Finding a set effective electron mass among crystals that contain oxygen

The question is which of 10 crystals that contain oxygen reaches an effective electron mass of 0.25 mₑ, within 0.05 mₑ. Each candidate is calculated in turn, with PBE in VASP.

Known values of band gap from earlier calculations are given in the table for each candidate.

| candidate | band gap (eV) |
|---|---|
| RbHf2AlS4O2 (Cmmm) | 0.6 |
| LaYSc2O6 (R32) | 3.9 |
| ZrAl2PbO6 (P-3m1) | 0.8 |
| LaZr2CuO6 (P4/mmm) | 0.7 |
| Hf2SiSnO8 (P2) | 3.6 |
| ZrHfO4 (Pban) | 4.3 |
| NaSn2BiO6 (C2/m) | 1.9 |
| LiInO2 (R-3m) | 2.2 |
| HfSi2SnO8 (P3) | 3.3 |
| Na2La2SeO3 (Imm2) | 2.4 |

The choice uses a trend seen before in crystals that contain oxygen. Crystals of this kind with a larger band gap mostly have a larger effective electron mass.

Start with NaSn2BiO6. The run gives 0.59 mₑ. This is too high. The next choice is ZrAl2PbO6, whose band gap is smaller, at 0.8 eV. It gives 1.47 mₑ. ZrAl2PbO6 moved the value away from the target, against the rule of thumb. The band gap alone does not decide the result. The search continues. Since the value is too high, we pick RbHf2AlS4O2, whose band gap is smaller at 0.6 eV. The calculation gives 0.24 mₑ. This is the crystal we were looking for. No further candidate is needed.